Among 13 germanium-doped crystals that contain oxygen, a crystal with a gap between filled and empty levels of 2.00 eV, within 0.10 eV, was sought by calculating the gap between filled and empty levels of one candidate after another with PBEsol in VASP. The table below lists the candidates together with their distance to the site's neighbours, taken from earlier calculations.

<table>
<tr><th>candidate</th><th>crystal structure</th><th>defect</th><th>mean distance to neighbours (Å)</th></tr>
<tr><td>ScBO3</td><td>R-3c</td><td>Ge-doped, cell of 40 atoms</td><td>1.80</td></tr>
<tr><td>AlInCu2O4</td><td>P-3m1</td><td>Ge-doped, cell of 32 atoms</td><td>2.09</td></tr>
<tr><td>AlGaCu2O4</td><td>P-3m1</td><td>Ge-doped, cell of 32 atoms</td><td>1.99</td></tr>
<tr><td>Zn2SiO4</td><td>I-42d</td><td>Ge-doped, cell of 28 atoms</td><td>1.77</td></tr>
<tr><td>CaTaAlO5</td><td>C2/c</td><td>Ge-doped, cell of 32 atoms</td><td>1.77</td></tr>
<tr><td>SnSiO4</td><td>P-42_1m</td><td>Ge-doped, cell of 24 atoms</td><td>1.92</td></tr>
<tr><td>La2O3</td><td>P-3m1</td><td>Ge-doped, cell of 30 atoms</td><td>2.95</td></tr>
<tr><td>AlCuSi2O6</td><td>C2/c</td><td>Ge-doped, cell of 40 atoms</td><td>1.91</td></tr>
<tr><td>SiO2</td><td>C2</td><td>Ge-doped, cell of 24 atoms</td><td>1.74</td></tr>
<tr><td>Zn2SiSnO6</td><td>P2_1/c</td><td>Ge-doped, cell of 40 atoms</td><td>1.89</td></tr>
<tr><td>HfSiSn2O8</td><td>Cmm2</td><td>Ge-doped, cell of 48 atoms</td><td>1.95</td></tr>
<tr><td>ScNbSi2O8</td><td>I-4m2</td><td>Ge-doped, cell of 36 atoms</td><td>1.73</td></tr>
<tr><td>AlGaAg2O4</td><td>P-3m1</td><td>Ge-doped, cell of 32 atoms</td><td>1.93</td></tr>
</table>

The choice was guided by earlier results for germanium-doped crystals that contain oxygen, in which a larger distance to the site's neighbours usually accompanied a smaller gap between filled and empty levels.

The first candidate is Ge-doped SiO2, whose gap between filled and empty levels comes out as 5.17 eV. As the value is above the target, Ge-doped AlInCu2O4 is chosen next for its larger distance to the site's neighbours of 2.09 Å, and it gives 0.00 eV. The straight line connecting the two most recent results reaches the target at a distance to the site's neighbours of about 1.95 Å, so Ge-doped HfSiSn2O8, with 1.95 Å, is calculated next. It gives 1.99 eV. This crystal is therefore the one that was sought, and the search ended there.